This section locates, by LDA calculations in VASP, the biaxial strain in the (001) plane for which the strain normal to the plane of SiGeN2O (P2_1) equals -1.275 % within 0.100 %. Calculations are available only at -2.4, -1.2, +1.2 and +2.4 %.

At -2.4 %, the first calculation yields 1.051 %. It is known that a crystal that is stretched in a plane usually gets thinner across it. As the result was too high, the search moved to -1.2 % and obtained 0.551 %. From the last two runs, a linear estimate puts the target at about +3.2 %. The closest available setting is +2.4 %, which gives -1.296 %. The result meets the target of -1.275 % within the tolerance, ending the search after three runs.

In order of execution, the runs are as follows.

| strain (%) | normal strain (%) |
|---|---|
| -2.4 | 1.051 |
| -1.2 | 0.551 |
| 2.4 | -1.296 |